We search for the biaxial strain in the (0001) plane that brings the density of Mg3Pb5SeS7 (R3m) to 6.244 g/cm³ within 0.009 g/cm³, using r2SCAN in VASP. We can run calculations only at -0.8, 0, +0.8 and +1.6 %.

We start at +0.8 % and obtain 6.183 g/cm³. The current result is too low, and stretching a crystal usually lowers its density. The search therefore tries 0 % next and obtains 6.240 g/cm³. This lies within the tolerance around the target of 6.244 g/cm³, so the search stops after two runs.